Sought: the biaxial strain in the (001) plane that gives Hf2NiCu (Amm2) an in-plane stress of -2.3 GPa ± 0.2 GPa. Method: PBE. Program: CP2K 2026.2. Calculations are available only at -1, -0.5, +0.5 and +1 %.

The first run, at -0.5 %, gives -1.1 GPa.

The result is too high. The next setting, -1 %, was taken on the side indicated by the fact that more stretching needs more tensile stress. It gave -2.2 GPa.

The deviation from the target -2.3 GPa is within the tolerance, so the search stops here.